## A worked search: matching a target mean nearest-neighbour distance among crystals of three elements

Using r2SCAN in VASP, we calculate the mean nearest-neighbour distance of one candidate at a time, looking among 11 crystals of three elements for one that gives 1.9338 Å within 0.0300 Å. The table below gives the mean atomic mass of each candidate, which we know beforehand.

| candidate | mean atomic mass (u) |
|---|---|
| Al5Sb3As2 (R3m) | 65.0 |
| FeSbO3 (R3m) | 45.1 |
| Pt8SiGe3 (P-6m2) | 150.6 |
| ScTaO4 (Pc) | 48.3 |
| ScCN (C2/m) | 23.7 |
| Sn2Se3S (R-3m) | 84.4 |
| VWC2 (P4/mmm) | 64.7 |
| Al4BP5 (Cm) | 27.4 |
| LiBiO3 (R-3c) | 52.8 |
| W2MoS9 (P-3m1) | 62.7 |
| Ba2NCl (R-3m) | 81.0 |

For crystals of three elements, earlier results suggest that a higher mean atomic mass usually goes with a larger mean nearest-neighbour distance. This helps us decide which candidate to try.

First up is VWC2, for which we obtain 2.1304 Å.

The result is above the target. Following the rule of thumb, we move to a lower mean atomic mass and choose ScTaO4 (48.3 u), which gives 1.9960 Å.

From a linear estimate through the last two points, the target lay near a mean atomic mass of 40.7 u. The nearest candidate left was FeSbO3, with 45.1 u. Its result was 1.9397 Å.

This crystal matches the target closely enough, and the search is complete.